The task is to find which of 14 crystals of space group R3m has a minimum direct gap of 2.9 eV, to within 0.1 eV. Calculations with TPSS in VASP give the minimum direct gap of one candidate at a time. We take the geometries from an earlier relaxation with PBEsol. The known mean atomic mass of the candidates is collected in the following table.

```
candidate   mean atomic mass (u)
Al4GaAs5                    55.2
Ga5As3P2                    63.5
Al2GaIn2P5                  50.8
Si6Ge                       34.4
Mg4Te3Se                    69.9
Pb4Te3Se                   161.3
ScGaIn2N4                   50.0
Al4GaP5                     33.3
Al4GaSb5                    78.6
CdHgS2                      94.3
Zn4Te3Se                    90.4
Y2ScGaN4                    43.6
SiC                         20.0
InBSbP                      69.6
```

Earlier results for crystals of space group R3m show that those with a higher mean atomic mass mostly have a smaller minimum direct gap, and this guides the choice of the next candidate.

1. First in line is Y2ScGaN4, with a calculated minimum direct gap of 1.4 eV.
2. Too low, so we pick a crystal with a lower mean atomic mass. The choice is SiC, at 20.0 u, which gives 2.9 eV.

With this result, the search has found the crystal it looks for.